Candidates for a given Fermi velocity among crystals of space group R3m

It is to be found which of 8 crystals of space group R3m reaches a Fermi velocity of 8.006 ×10⁵ m/s to within 0.200 ×10⁵ m/s. For this, PW91 calculations in VASP are run on one candidate at a time.

Earlier calculations provide the volume per atom of every candidate, as shown below.

| candidate | volume per atom (Å³) |
|---|---|
| VWCN | 9.953 |
| Li2Ag | 17.572 |
| Li2Cu | 14.406 |
| WMoSi | 15.240 |
| Li2Au | 17.512 |
| NbVBC | 10.708 |
| WMoGe | 16.215 |
| WMoC | 12.540 |

In choosing candidates, use is made of earlier results for crystals of space group R3m, in which a higher Fermi velocity was mostly found where the volume per atom was larger.

A first calculation was made for VWCN, giving 4.324 ×10⁵ m/s.

The value is too low. The search moves to a larger volume per atom. For Li2Cu, with 14.406 Å³, the result is 8.304 ×10⁵ m/s.

That is too high, so the next candidate should have a smaller volume per atom: WMoC, with a volume per atom of 12.540 Å³. It gives 5.641 ×10⁵ m/s.

The search has been concluded without a match. On the basis of the results obtained so far and the rule used to guide the search, the wanted crystal is expected to have a volume per atom between 12.540 Å³ and 14.406 Å³, but none of the untried candidates falls in that range. The closest result, 8.304 ×10⁵ m/s, was obtained for Li2Cu.